Task: among 13 crystals with the Heusler structure, identify one whose maximum atomic spin moment is 3.65 μB to within 0.10 μB. The maximum atomic spin moment is obtained with LDA calculations in GPAW, one crystal at a time. We begin with the volume per atom of each candidate, known from earlier calculations.

| candidate | volume per atom (Å³) |
|---|---|
| MnCrGa2 | 12.432 |
| VBeFe2 | 9.736 |
| MnAu2Sn | 17.405 |
| FeOs2Sn | 14.288 |
| MnInPd2 | 15.126 |
| CrCo2Ge | 11.044 |
| TiGaFe2 | 11.592 |
| VGaPt2 | 14.261 |
| MnCrAl2 | 12.486 |
| AlFe2Sn | 12.581 |
| NbAlCo2 | 12.413 |
| VRuGe2 | 13.592 |
| CrGaCo2 | 10.979 |

Among crystals with the Heusler structure, a larger volume per atom has mostly gone with a larger maximum atomic spin moment in earlier results, and we use this to choose. Starting with FeOs2Sn, the calculated maximum atomic spin moment is 2.56 μB. Too low. We therefore take MnInPd2, whose volume per atom is larger (15.126 Å³), and obtain 3.62 μB. This is the crystal we were looking for, so the search ends here.